### Finding the pressure that gives Bi2AsSeCl (I-4m2) a target density

At which pressure does the density of Bi2AsSeCl (I-4m2) come to 7.62 g/cm³, within 0.01 g/cm³? This was determined from PBEsol calculations in VASP. The available settings are limited to 0, 0.5, 1 and 2 GPa.

The first run, at 0 GPa, gives 7.48 g/cm³. The value so far is too low. Since pressure raises the density, the next run uses 1 GPa, which gives 7.62 g/cm³. That lies within the tolerance, and no further runs were needed.